Sought is the pressure at which Na (bcc) has a lattice parameter a of 3.806 Å, within 0.030 Å. Calculations with PET-OMat-S in UPET 0.3.1 are used. Calculations can be carried out only at 0, 2, 4 and 8 GPa.

The calculation at 0 GPa yields 4.196 Å. It is known that pressure usually shortens the lattice parameters. With the current value too high, 4 GPa was therefore chosen next, and 3.801 Å was obtained. This result lies within the tolerance of the target value, so no further runs were made.